This memo reports a search for the biaxial strain in the (001) plane at which ZrSnPb2O6 (Pm) has a minimum direct gap of 2.94 eV, to within 0.01 eV. All runs use r2SCAN in GPAW 26.7.0. Runs are available only at -0.75, 0, +0.75 and +1.5 %.

First, at 0 %: 3.11 eV.
That is too high, and one run does not show which way to go. A second run at -0.75 % gives 3.21 eV.
Drawing a straight line through the last two results puts the target near +1.27 %. At +1.5 %, the nearest setting available, the result is 2.94 eV.
The result meets the target (2.94 eV) within tolerance. Search complete.